Search over share of As replaced by Bi for a prescribed lattice parameter a of AlAs (zinc blende)

At which share of As replaced by Bi does AlAs (zinc blende) attain a lattice parameter a of 5.734 Å, within a tolerance of 0.009 Å? Calculations with HSE06 in VASP 6.6.1 are used to answer this. Calculations are available only at the following settings: 0, 3.7, 6.25 and 12.5 %.

Starting at 3.7 %, the value obtained is 5.702 Å. Being below the target, this result calls for a second run to show the direction of change. At 0 %, the value is 5.678 Å. On a linear estimate from the last two runs, the target lies near 8.6 %. The closest setting available is 6.25 %, and the result there is 5.716 Å. The change was in the correct direction but insufficient. Continuing to 12.5 % gives 5.759 Å. Since 6.25 % and 12.5 % are neighbours and their results fall on either side of 5.734 Å without meeting the tolerance, no further setting remains to be tried. Of the two, 6.25 % comes closest, with 5.716 Å. Interpolating linearly gives an estimate of about 8.9 %.